The goal was to identify which of 9 crystals that contain aluminium has a bulk modulus of 151 GPa to within 6 GPa. For this purpose, the bulk modulus was calculated with PET-OMAD-S in UPET, one candidate after another.

The table below lists the formation energy of each candidate, as known from earlier calculations.

| candidate | structure | formation energy (eV/atom) |
|---|---|---|
| AlHgBiTe4 | I-4 | -0.169 |
| AlGa2In3N6 | P3m1 | -0.372 |
| Al2BSb2As | P3m1 | 0.063 |
| Ti3Al3C5 | P6_3/mmc | -0.515 |
| Nb3AlPtMo3 | R3 | -0.288 |
| AlGa3InN5 | R3m | -0.606 |
| Al2GaSbAs2 | Cm | -0.279 |
| Sc6Al3GaN10 | Amm2 | -1.571 |
| AlGaIn4Sb2P4 | Cm | -0.201 |

Since earlier results for crystals that contain aluminium show that a lower bulk modulus is mostly found where the formation energy is higher, the search was directed accordingly. For the first candidate, Sc6Al3GaN10, we obtain a bulk modulus of 211 GPa. As the value lies above the target, the search continued with Ti3Al3C5, which has a higher formation energy of -0.515 eV/atom and gives 205 GPa. This is above the target, so we turned to a crystal with a higher formation energy, namely AlGaIn4Sb2P4 (-0.201 eV/atom), which gives 59 GPa. Going by a linear estimate through the last two results, the target lies at a formation energy near -0.399 eV/atom. Among the remaining crystals, AlGa2In3N6 is closest with -0.372 eV/atom, and it gives 152 GPa. Its value matches the target of 151 GPa within the tolerance, so this is the crystal that was sought.